Our goal: tune the biaxial strain in the (001) plane until the mean nearest-neighbour distance of Nb3Ir (Pm-3n) comes to 2.667 Å, to within 0.003 Å. Each run is an r2SCAN calculation done in VASP. The settings we can run are -2.4, -1.2, 0, +1.2 and +2.4 %, and those are the only ones available to us.

First we try +1.2 %. The result is 2.658 Å.

Here the physics tells us where to go: stretching a crystal usually moves its atoms apart. Our value is too low, so we step to +2.4 % and get 2.667 Å. That is within the tolerance, and the search stops after two runs.